Using VASP at the r2SCAN level, we searched for the pressure giving YB2 (P6/mmm) a lattice parameter a of 3.2300 Å, within 0.0040 Å. We can carry out calculations at 0, 4, 8 and 12 GPa, and at no other settings.

The first run, at 0 GPa, gives 3.3002 Å.

So far the result is too high, and pressure usually shortens the lattice parameters. That points to 4 GPa, which gives 3.2748 Å.

Drawing a straight line through the last two results suggests about 11.1 GPa. The nearest setting we can use is 12 GPa, giving 3.2291 Å.

That is within the tolerance of the target, so the search stops here.